This entry seeks, among 12 crystals of space group R3, one with a band gap of 1.9 eV, within 0.2 eV. The band gap is calculated for one candidate at a time with LDA in CP2K 2026.2. The crystal structures had been relaxed with PBEsol before these calculations. Below, the candidates appear with their mean atomic mass, which is known in advance.

| candidate | mean atomic mass (u) |
|---|---|
| GaInO3 | 47 |
| Ga3InO6 | 42 |
| ScFeBi2O6 | 61 |
| CoNi3Sn4 | 89 |
| Ti2CdSnO6 | 42 |
| AlGa3O6 | 33 |
| YSc2AlO6 | 30 |
| CoNi3Ge4 | 66 |
| Y2AlGaO6 | 37 |
| MnFeBiSbO6 | 54 |
| Ti2MnSnO6 | 37 |
| CoNi3Si4 | 43 |

Among crystals of space group R3, a higher mean atomic mass has mostly gone with a smaller band gap in earlier results, and the search uses this to choose. A first calculation, for CoNi3Ge4, yields 0.0 eV. Since the result falls short of the target, CoNi3Si4 follows, its mean atomic mass being lower at 43 u. The result is 0.0 eV. With the result too low, YSc2AlO6 is chosen for its lower mean atomic mass of 30 u. It returns 4.3 eV. Too high a value calls for a higher mean atomic mass. The candidate Ga3InO6, with 42 u, is calculated next and gives 2.0 eV. The search ends here, since this crystal meets the target of 1.9 eV.